### Target mean nearest-neighbour distance for ZnCdTe2 (P3m1): a scan over strain along [11-20] under uniaxial stress

We seek the strain along [11-20] under uniaxial stress for which the mean nearest-neighbour distance of ZnCdTe2 (P3m1) equals 2.7277 Å within 0.0007 Å. The calculations are done with rev-vdW-DF2 using CP2K 2026.2. Runs were possible only at the settings -3, -2, -1 and 0 %.

At 0 %, the calculation yields 2.7367 Å.
The value obtained so far is too high. Since stretching a crystal usually moves its atoms apart, the search moves to -1 %. This run gives 2.7330 Å.
Fitting a straight line to the last two runs points to about -2.4 %. We take -2 % as the nearest option. The result is 2.7300 Å.
By a linear estimate, the target lies at roughly -2.8 %. The run is made at -3 %, the nearest available setting. It returns 2.7263 Å.
The search ends without a match. The target of 2.7277 Å lies between the results for -3 % and -2 %. Neither result is within the tolerance. The best available setting is -3 %, which gives 2.7263 Å. Linear interpolation places the target near -2.6 %.

The runs described above are summarised here in the order in which they were performed.

```
strain (%)  mean nearest-neighbour distance (Å)
0                                        2.7367
-1                                       2.7330
-2                                       2.7300
-3                                       2.7263
```